**The lattice parameter c of Si3GeSnC3 (Pm) as a function of pressure**

This section determines the pressure at which the lattice parameter c of Si3GeSnC3 (Pm) reaches 5.8852 Å, within 0.0060 Å. The answer is obtained from CHGNet 0.3.0 calculations in the chgnet package. The available runs are restricted to the settings 0, 2.5, 5, 7.5 and 10 GPa.

At 5 GPa, the first run yields 5.9215 Å. It is known that pressure usually shortens the lattice parameters. With the present value too high, the appropriate next setting is 10 GPa, and it gives 5.8551 Å. A straight line through the last two runs reaches the target at about 7.7 GPa. The nearest available setting is 7.5 GPa, which gives 5.8840 Å. This meets the target within the tolerance, and the search is concluded.